There are 11 crystals of two elements to choose from. We look for one with a minimum direct gap of 2.1 eV, within 0.1 eV. The minimum direct gap is calculated with PBE+SOC in Elk, one candidate at a time. The structures used here come from an earlier relaxation with r2SCAN.

The following table gives the known mean atomic mass of every candidate.

| candidate | structure | mean atomic mass (u) |
|---|---|---|
| BaO | rock salt | 77 |
| CaS | rock salt | 36 |
| CsI | CsCl type | 130 |
| CaO | rock salt | 28 |
| BaS | rock salt | 85 |
| SrS | rock salt | 60 |
| BN | zinc blende | 12 |
| BAs | zinc blende | 43 |
| RbCl | rock salt | 60 |
| MgO | rock salt | 20 |
| NaCl | rock salt | 29 |

We know something about crystals of two elements from earlier results. When their mean atomic mass rises, their minimum direct gap mostly falls. So a candidate with a higher mean atomic mass likely has a smaller minimum direct gap.

We start with CaS. The result is 3.1 eV. The result is above the target. The next candidate should have a higher mean atomic mass. We take SrS, whose mean atomic mass is 60 u. It gives 2.9 eV. Too high. We move to a higher mean atomic mass and choose BaO (77 u). The result is 2.1 eV. The tolerance is met. We have found the crystal we were looking for.